To find the share of Ba replaced by Sr that gives BaFeO3 (cubic perovskite) a volume per atom of 11.9 Å³ (within 0.1 Å³), I ran the unnamed code with r2SCAN at several settings. The calculations can only be done at 0, 33.3, 66.7 and 100 %, so those are the values to pick from.

I started at 0 %. That gave 12.2 Å³. The value from the first run was too high, and that run already used an extreme setting. So the search can only go one way. 33.3 % comes next and gives 11.9 Å³. This lies within the tolerance of the target. The search took two runs.